**Search over biaxial strain in the (001) plane for a target strain normal to the plane in Ba2TiSnO6 (P4/mmm)**

Our aim was to locate the biaxial strain in the (001) plane at which Ba2TiSnO6 (P4/mmm) has a strain normal to the plane of 1.13 %, allowing a deviation of 0.10 %, and we did this through a series of PET-OMAD-S calculations in UPET 0.3.1. The set of settings we were able to run comprises -1.6, -0.8, +0.8 and +1.6 % and nothing else.

At −0.8 %, the first calculation returned 0.55 %.

The value obtained so far was too low, and since a crystal that is stretched in a plane usually gets thinner across it, the search moved to −1.6 %, which gave 1.12 %. The result matches the target of 1.13 % within the tolerance, and with two runs made the search was finished.